The strain along [010] under uniaxial stress is sought at which SnSiO4 (P2) has a density of 4.50 g/cm³, with a tolerance of 0.01 g/cm³. Calculations with PET-OMAD-S+D3(BJ) in UPET 0.3.1 decide the question. Calculations are available only at the following settings: -4.5, -3, -1.5 and 0 %.

A first calculation at 0 % returns 4.39 g/cm³. The setting -1.5 % is chosen next, since the value so far is too low and stretching a crystal usually lowers its density. The calculation at -1.5 % gives 4.43 g/cm³.

Assuming a straight line through the last two results, the target lies near -4.1 %. The run is made at the closest available setting, -4.5 %, and gives 4.51 g/cm³. The value at -4.5 %, 4.51 g/cm³, satisfies the target of 4.50 g/cm³.